For GaAlSb2 (R3m), the question is what biaxial strain in the (0001) plane gives a mean nearest-neighbour distance of 2.6396 Å, within 0.0020 Å. Runs at different settings were calculated in VASP with PBEsol. Calculations can only be carried out at the following settings: -2.4, -1.2, 0, +1.2 and +2.4 %.

The value at -2.4 %, the first setting tried, is 2.6211 Å. The current result is too low. From physics it is known that stretching a crystal usually moves its atoms apart. Following this, the next run used -1.2 % and gave 2.6396 Å. This meets the target of 2.6396 Å within the tolerance, and the search ends.